## Crystals that contain selenium screened for a target density

We search 10 crystals that contain selenium for one whose density equals 5.47 g/cm³ within 0.10 g/cm³. Each candidate requires a calculation with SevenNet-0+D3(BJ), carried out in SevenNet 0.13.0.

The following table gives the known mean atomic mass of every candidate.

| candidate | structure | mean atomic mass (u) |
|---|---|---|
| AlAuSe2 | Pmn2_1 | 95.5 |
| GaSe | P6_3mc | 74.3 |
| HgSe | zinc blende | 139.8 |
| Zr3HfSe8 | P-42m | 90.3 |
| FeTeSe | Pmn2_1 | 87.5 |
| AlIn2Se3 | P1 | 82.3 |
| InCuGeSe4 | I-4 | 81.0 |
| Mo4Te3Se5 | Pm | 96.8 |
| Sn2SeS3 | P2_1/m | 68.8 |
| Ga4TeSe3 | P2/m | 80.4 |

For crystals that contain selenium, earlier results indicate that a higher mean atomic mass mostly goes with a higher density, and the choice of candidates is guided by this.

The calculation for GaSe, the first candidate, yields 4.98 g/cm³. The value is below the target, which points to a higher mean atomic mass. Accordingly, InCuGeSe4 (mean atomic mass 81.0 u) is calculated and gives 5.42 g/cm³. The result falls within the tolerance, and the search among the crystals stops here after two runs.